Searching films that contain silicon for a wanted surface energy

Here we search 14 films that contain silicon for one whose surface energy comes to 0.72 J/m² within 0.07 J/m². Calculations with PBE in GPAW are run for one candidate at a time.

For each candidate, the mean nearest-neighbour distance is known from previous calculations. These values are collected here.

| candidate | crystal structure | film | mean nearest-neighbour distance (Å) |
|---|---|---|---|
| LaRu2Si2(101) | I4/mmm | 7.8 Å | 2.52 |
| Si3Ge4C(11-20) | P3m1 | 7.6 Å | 2.22 |
| SnGeSiC(11-20) | P3m1 | 5.6 Å | 2.06 |
| ZrTiSi2(010) | Pmc2_1 | 10.4 Å | 2.53 |
| VReSi4(100) | C2/m | 15.4 Å | 2.54 |
| NiPdSiGe(110) | Pmm2 | 9.4 Å | 2.39 |
| Zr2SiGe(010) | P2_1/m | 5.8 Å | 2.60 |
| Si3Ge5C2(010) | Cm | 7.3 Å | 2.12 |
| Ti4PdSi(11-20) | P-6m2 | 6.7 Å | 2.56 |
| TiSiO4(100) | Pmn2_1 | 8.5 Å | 1.75 |
| CoSi(001) | P2_13 | 13.3 Å | 2.32 |
| MoSiGe(100) | Cmmm | 9.3 Å | 2.57 |
| SnSiO4(110) | C222_1 | 5.3 Å | 1.72 |
| CoPtSiGe(100) | P2_1 | 9.6 Å | 2.39 |

Earlier results for films that contain silicon show that those with a larger mean nearest-neighbour distance mostly have a higher surface energy. We used this to guide our choice of candidates. Our first choice is Zr2SiGe(010), with a calculated surface energy of 1.63 J/m². We need to bring the value down, so the next crystal should have a smaller mean nearest-neighbour distance. We pick Si3Ge4C(11-20) (2.22 Å) and get 0.72 J/m². This crystal fulfils the target of 0.72 J/m². It is the one we were looking for, found after two runs.